To find the crystal among 9 crystals of the CsCl type whose Debye temperature is 524.43 K, within 20.00 K, the candidates were calculated one by one with UPET at the PET-OMAD-S level. The mean atomic mass of every candidate is already known and is listed in the table below.

```
candidate	mean atomic mass (u)
MgRh	63.61
SrTl	146.00
CaTl	122.23
CsCl	84.18
MgTl	114.34
TiFe	51.86
HfOs	184.36
RuSi	64.58
RbI	106.18
```

The choice of candidates was guided by earlier results for crystals of the CsCl type, which show that those with a higher mean atomic mass mostly have a lower Debye temperature.

I started with SrTl, and its Debye temperature comes out as 126.76 K. Because the last result is too low, TiFe was taken next, as its mean atomic mass of 51.86 u is lower, and the calculation gives 513.31 K. Since this result lies within the tolerance, this crystal is the one being looked for, and the search was complete after two runs.